This search sought the share of As replaced by N giving AlGa2As2P (I-4m2) a lattice parameter c of 14.23 Å, within 0.10 Å. All runs used PET-OMAD-S with UPET. Runs were possible only at 0, 25, 50, 75 and 100 %.

The search started at 0 %, which gave 16.79 Å. Since the opening run sat at the edge of the available settings and came out too high, only one direction was left to search. 50 % followed and returned 15.15 Å. The last two results, joined by a straight line, pointed to about 78 %. The nearest setting was 75 %, which gave 14.62 Å. A linear estimate from the last two runs put the target near 93 %. The run at 100 %, the closest setting available, gave 14.23 Å. The tolerance was met at this point, and the search for 14.23 Å was complete.